The aim was to find the strain along [001] under uniaxial stress for which the minimum direct gap of Mg2AlGaIn2O8 (Pm) equals 2.01 eV within 0.01 eV. All runs used LDA in CP2K 2026.2. The crystal structures had previously been relaxed with PBE. Calculations are available only at the following settings: 0, +1, +2 and +3 %.

The first setting, 0 %, gives a value of 2.09 eV. Since the initial calculation was performed at the extreme setting and already exceeded the target, the search could continue in one direction only. The setting +1 % was examined next and yielded 2.07 eV. The last step went in the right direction but not far enough, so the next run was made further on, at +2 %. It gives 2.04 eV. A straight line through the last two runs reaches the target at about +3.0 %. The nearest available setting, +3 %, gives 2.01 eV. This lies within the tolerance of the target value, and the search therefore stops here.

The complete set of runs is given in the following table, ordered as they were performed.

```json
[
  {"strain (%)": 0, "minimum direct gap (eV)": 2.09},
  {"strain (%)": 1, "minimum direct gap (eV)": 2.07},
  {"strain (%)": 2, "minimum direct gap (eV)": 2.04},
  {"strain (%)": 3, "minimum direct gap (eV)": 2.01}
]
```